# Matching a wanted formation energy with one of the crystals of space group P4/mmm

Which of 10 crystals of space group P4/mmm has a formation energy of −0.49 eV/atom, within 0.03 eV/atom? We calculate the formation energy for one candidate at a time, with PBEsol in GPAW 26.7.0. Earlier calculations give the mean nearest-neighbour distance of each candidate:

```
candidate  mean nearest-neighbour distance (Å)
BaCaTi2O6                               2.1004
SiSnSb2                                 3.0414
AlGaRu2                                 2.5865
TiAlRu2                                 2.6066
Fe2PtIr                                 2.6184
Ti4Cu3Ir                                2.6366
GaInSb2                                 2.9186
BaPd2Bi2                                2.9468
Y2InPdSn4                               3.1084
Tl2PBr                                  3.1902
```

We can use a trend from earlier results: in crystals of space group P4/mmm, a larger mean nearest-neighbour distance usually comes with a higher formation energy.

First comes SiSnSb2: 0.25 eV/atom.

This lies above the target. A crystal with a smaller mean nearest-neighbour distance comes next, namely Ti4Cu3Ir (2.6366 Å), and the result is −0.28 eV/atom.

A linear estimate from the last two results points to a mean nearest-neighbour distance near 2.4762 Å. The closest remaining candidate is AlGaRu2, at 2.5865 Å, which gives −0.47 eV/atom.

This crystal meets the target within the tolerance, and the search ends after three runs.